Among 14 crystals that contain calcium, which one has a shear modulus of 24.37 GPa, within 2.00 GPa? We calculate the shear modulus one candidate at a time with MACE-MPA-0 in MACE. Here is the formation energy for each candidate, taken from earlier calculations:

```
candidate                  formation energy (eV/atom)
CaGa2CdPd (P4/nmm)                              -0.53
CaMg5Se6 (Cm)                                   -1.34
SrCaPt6O8 (Pm-3)                                -1.18
Ca2GeO4 (P2_1/c)                                -2.71
Ca3BAsO3 (P6_3/mmc)                             -2.46
Ca4BiAs (I4mm)                                  -0.82
Ca3Cu8 (Im-3m)                                  -0.12
Ca4Mg7Zn (Amm2)                                 -0.13
CsRbCa2Y2Te6 (Amm2)                             -1.35
Ca2AlRuO6 (Fm-3m)                               -2.42
CaCeZr2O7 (Imma)                                -3.46
CaNbO3 (cubic perovskite)                       -2.80
Ca2Zn2CdO5 (R3m)                                -1.97
Ca2AlAuO4 (P4/mmm)                              -1.99
```

What guides the choice is a trend in earlier results for crystals that contain calcium: where the formation energy is higher, the shear modulus is mostly lower. Beginning with Ca2AlAuO4, we get a shear modulus of 47.84 GPa. The result is too high, so a crystal with a higher formation energy comes next: Ca4BiAs, with a formation energy of -0.82 eV/atom. It gives 24.15 GPa. That matches the target of 24.37 GPa, so this is the crystal the search was after.